The question is at which biaxial strain in the (0001) plane the in-plane stress of GaGe2SbTe5 (P3m1) reaches 1.7 GPa, within 0.2 GPa. It is answered by rev-vdW-DF2 calculations in Quantum ESPRESSO 7.5. No settings other than -3, -1.5, +1.5 and +3 % are accessible for the runs.

The search is started at +1.5 %, where 0.9 GPa results. It is known that more stretching needs more tensile stress. With the current value too low, the search was therefore moved to +3 %, which gave 1.8 GPa. With this, the target of 1.7 GPa is met within the tolerance, and the search is ended.